The aim is to locate the biaxial strain in the (0001) plane for which the density of GaSe (R3m) comes to 5.27 g/cm³ within 0.02 g/cm³, using PBE+D3(BJ) in VASP 6.6.1. We can run the calculation at -3, -1.5, 0, +1.5 and +3 % and at no other setting.

The search begins at 0 %, which gives 5.06 g/cm³. Because stretching a crystal usually lowers its density, a result that is too low points toward −3 %. Running that setting gives 5.28 g/cm³. That is within the tolerance of the target, so the search stops here.